Among 11 crystals of space group P-6m2 that contain oxygen, one with a density of states near the Fermi level of 0.243 states/eV per atom, within 0.020 states/eV per atom, was to be found. Candidates were calculated one at a time with PBE in CP2K 2026.2. Before these calculations, the structures were relaxed with PBEsol. The candidates are listed below together with their mean atomic mass, known from before.

| candidate | mean atomic mass (u) |
|---|---|
| Li2NbCuO4 | 29.29 |
| Sc2MnSO3 | 32.13 |
| Sc2CO | 29.48 |
| ScTaCO | 63.48 |
| MnGa2SiO6 | 31.85 |
| ScTaNO | 63.98 |
| CdGeAs4O2 | 64.59 |
| Na2NbCuO4 | 33.30 |
| ScTaGeO | 78.63 |
| ScTaBO | 63.18 |
| K2NbCuO4 | 37.33 |

For crystals of space group P-6m2 that contain oxygen, a higher mean atomic mass has been found in earlier results to go mostly with a higher density of states near the Fermi level. The choice was guided by this.

The search was started with MnGa2SiO6, which gave 0.134 states/eV per atom. To bring the result up, K2NbCuO4 was taken next, as its mean atomic mass of 37.33 u is higher. It gave 0.185 states/eV per atom. Too low a result was obtained, and the next candidate, ScTaBO, was picked for its higher mean atomic mass of 63.18 u. Its result is 0.229 states/eV per atom. This crystal is therefore the one that was looked for, and the search was ended there.